Finding a target change in volume per atom for SiGe (P3m1) by varying the pressure

Here we search for the pressure that gives SiGe (P3m1) a change in volume per atom of -6.086 %, with a tolerance of 0.200 %, by running r2SCAN calculations in the unnamed plane-wave code. Runs are available at 1.5, 3, 4.5 and 6 GPa and at no other settings.

We start at 1.5 GPa and get -1.696 %. The value from the first run, made at the end of the range, is too high. The remaining settings all lie on one side, so 3 GPa comes next. It yields -3.248 %. A straight line through the last two runs reaches the target at about 5.7 GPa. The nearest available setting is 6 GPa, which gives -6.008 %. That result is close enough to -6.086 %, and we can stop.